At what pressure does the lattice parameter c of Zn3GaInO6 (R3m) reach 40.962 Å, within 0.040 Å? To be settled by PBEsol calculations in VASP. We are restricted to 0, 3, 6 and 12 GPa. Any other setting cannot be run.

Starting at 0 GPa gives 41.465 Å.

The result is too high, and pressure usually shortens the lattice parameters. Moved to 3 GPa accordingly, which gives 41.219 Å.

From a linear estimate the target lies at about 6.1 GPa. The run at 6 GPa, as near as is available, gives 40.990 Å.

This is close enough to 40.962 Å, so the search ends here, after three runs.